### Si (diamond): minimum direct gap against thickness of a hydrogen-capped film with (001) faces

At what thickness of a hydrogen-capped film with (001) faces does the minimum direct gap of Si (diamond) equal 1.220 eV to within 0.040 eV? This is determined by WC calculations in SIESTA. Calculations are available only at the following settings: 5.4, 6.8, 8.2 and 9.5 Å.

Run 1: at 8.2 Å, result 1.408 eV. Since the result lies above the target and one run fixes no direction, a further run is made at 9.5 Å. It yields 1.208 eV. With this result the target of 1.220 eV is reached within the tolerance, and the search stops.